### Finding a crystal with a chosen bulk modulus among crystals with the cubic Laves structure

Which of 14 crystals with the cubic Laves structure had a bulk modulus of 161.2 GPa, within 7.0 GPa? To find out, we calculated the bulk modulus of one candidate at a time, using PBEsol in VASP 6.6.1.

The following table shows the mean nearest-neighbour distance for each candidate, taken from earlier calculations.

| candidate | mean nearest-neighbour distance (Å) |
|---|---|
| TaFe2 | 2.51 |
| HfZn2 | 2.70 |
| CaNi2 | 2.64 |
| ZrCd2 | 2.95 |
| BaAl2 | 3.14 |
| ZrZn2 | 2.72 |
| V2W | 2.59 |
| ScFe2 | 2.56 |
| Cu2Au | 2.55 |
| ScAl2 | 2.82 |
| LaMg2 | 3.25 |
| Cu2Pt | 2.50 |
| NaSb2 | 3.33 |
| SrCo2 | 2.74 |

Among crystals with the cubic Laves structure, a larger mean nearest-neighbour distance had mostly gone together with a lower bulk modulus in earlier results. This pattern helped us decide which candidate to try.

We began with ScAl2 and obtained a bulk modulus of 92.7 GPa. The result was below the target. We therefore picked TaFe2, with a smaller mean nearest-neighbour distance of 2.51 Å, and got 199.7 GPa. We drew a straight line through the last two results. It reached the target at a mean nearest-neighbour distance of about 2.62 Å, so we took CaNi2, the closest remaining candidate at 2.64 Å. It gave 103.9 GPa. A straight line through the last two results gave about 2.56 Å for the mean nearest-neighbour distance we needed. The closest candidate still available was ScFe2, at 2.56 Å, and it gave 155.2 GPa. Its result fell within the tolerance of the target, and we ended the search after four runs.